**Target band gap among crystals that contain zinc**

This section searches 14 crystals that contain zinc for a band gap of 2.3 eV ± 0.1 eV. Calculations use PBE0 in VASP 6.6.1, one candidate at a time. The calculations use structures previously relaxed with PBEsol.

The candidates and their known mean atomic mass:

| candidate | mean atomic mass (u) |
|---|---|
| ZnHgSeS (R3m) | 94 |
| ZnCdO2 (P3m1) | 52 |
| MgZnSe2 (Pca2_1) | 62 |
| MgZn2CdSeS3 (Cm) | 55 |
| TiZnO3 (R-3c) | 32 |
| MgZnCd2O4 (Pm) | 47 |
| LiZnP (half-Heusler) | 34 |
| Li2TiZnH8 (P-1) | 11 |
| ZnHgO2 (P3m1) | 74 |
| Zn5Te3Se2 (I-4m2) | 87 |
| ZnCdTe2 (P3m1) | 108 |
| MgZnGeO3 (P3m1) | 35 |
| TiZnO3 (R-3) | 32 |
| Zn3Cd2HgTe3Se3 (P31m) | 103 |

Among crystals that contain zinc, a higher mean atomic mass has mostly gone with a smaller band gap in earlier results, and the search uses this.

The first candidate is ZnHgO2. Its band gap is 0.6 eV. Below target. A candidate with a lower mean atomic mass is taken: MgZnGeO3, mean atomic mass = 35 u, giving 2.3 eV. The crystal sought has been found, after two runs.